# Identification of a crystal with a prescribed shear modulus among crystals that contain barium

The task is to identify which of 12 crystals that contain barium has a shear modulus of 27.33 GPa within 3.00 GPa. Candidates are calculated one after another with MACE-MPA-0, using MACE.

Values of formation energy from earlier calculations are given below for all candidates.

| candidate | structure | formation energy (eV/atom) |
|---|---|---|
| Ba2I2O | Ibam | -2.3435 |
| BaZn2AsP | P3m1 | -0.6446 |
| BaSrIn2As2 | Pm | -0.6891 |
| Ba4TeSe3 | Pm-3m | -1.9644 |
| BaSr2Ti3O9 | P-3m1 | -3.2666 |
| Ba3HfNb2O9 | P4/mmm | -3.1086 |
| BaO | rock salt | -2.5939 |
| BaGeO3 | R-3m | -2.3126 |
| KBa3Ru2O9 | P6_3/mmc | -1.9615 |
| Ba4SnPbO8 | P2/m | -2.2044 |
| Ba3Ru2O7 | I4/mmm | -2.0326 |
| Ba2TiSiO6 | Fm-3m | -2.9559 |

Candidates were chosen with reference to earlier results for crystals that contain barium, which show that a higher formation energy mostly goes with a lower shear modulus.

1. A first calculation is performed for Ba4SnPbO8 and yields a shear modulus of 33.86 GPa.
2. This result is too high, so a crystal with a higher formation energy is taken next: Ba3Ru2O7, with a formation energy of -2.0326 eV/atom. It gives 46.90 GPa.
3. Contrary to the expected trend, the value for Ba3Ru2O7 lies further from the target. This shows that the formation energy is not the only relevant factor, and further candidates are calculated. A crystal with a higher formation energy is required because the result lies above the target. KBa3Ru2O9, with a formation energy of -1.9615 eV/atom, is calculated next and gives 29.66 GPa.

This is within the tolerance of the target, 27.33 GPa, and this crystal is therefore identified as the one sought. The search ended after three runs.